**Adjusting the share of Ti replaced by Sn to reach a set mean nearest-neighbour distance in BaTiO3 (R3m)**

The aim was to find the share of Ti replaced by Sn for which BaTiO3 (R3m) has a mean nearest-neighbour distance of 2.058 Å, to a tolerance of 0.010 Å. Calculations were carried out with PBE in VASP 6.6.1. Runs are available at 0, 25, 50, 75 and 100 % and at no other settings.

The search started at 25 %, where the value obtained was 2.106 Å.

The value is too high, and one point alone does not indicate the direction of the trend. A second run at 0 % gave 2.058 Å. With this value inside the tolerance, the search was concluded.